The thickness of a film with (10-10) faces at which the surface energy of InP (wurtzite) reaches 0.587 J/m², within 0.005 J/m², was determined from PBEsol calculations performed with Quantum ESPRESSO. No runs are possible at settings other than 3.6, 7.2, 10.8 and 14.4 Å.

The search was started at 10.8 Å, where 0.600 J/m² was found. The value was too high. To establish the direction of the change, a further run was carried out at 7.2 Å, which gave 0.584 J/m². Agreement within the tolerance was thereby reached after two runs, and the search was ended.